You wanted to know what strain along [110] under uniaxial stress brings the volume per atom of MgF2 (rutile) to 10.911 Å³, give or take 0.009 Å³. I ran PBEsol+D3 calculations in GPAW to find out. Bear in mind that the only settings available for runs are -0.8, 0, +0.8 and +1.6 %.

I started at 0 %, which gave 10.852 Å³. So far the value had come out too low. As stretching a crystal usually gives it more volume, the sensible next step was +1.6 %, and that run gave 10.975 Å³.

Going by a straight line through the two most recent runs, the target should lie near +0.77 %. I used the nearest available setting, +0.8 %, which gave 10.913 Å³. That falls within the tolerance, so no further runs were needed.

I've listed every run below in the order it was carried out.

```
strain (%)  volume per atom (Å³)
0                         10.852
1.6                       10.975
0.8                       10.913
```